The aim is to find the biaxial strain in the (0001) plane giving MgZn2CdO4 (R3m) a volume per atom of 13.33 Å³, accurate to 0.02 Å³. Each run is a SevenNet-0 calculation in SevenNet 0.13.0. We can run calculations at -1.5, -0.75, 0, +0.75 and +1.5 % and at no other settings.

At 0 %, the first value obtained is 13.45 Å³. As stretching a crystal usually gives it more volume, and the result so far is too high, −1.5 % is tried next. It yields 13.20 Å³. A linear estimate from the last two runs gives about −0.72 %. The nearest setting we can use is −0.75 %, and it yields 13.33 Å³. That meets the target: at −0.75 %, the value is 13.33 Å³, close enough to 13.33 Å³, after three runs in all.

All of the runs above are collected in the following table, in the order in which they were made.

| strain (%) | volume per atom (Å³) |
|---|---|
| 0 | 13.45 |
| −1.5 | 13.20 |
| −0.75 | 13.33 |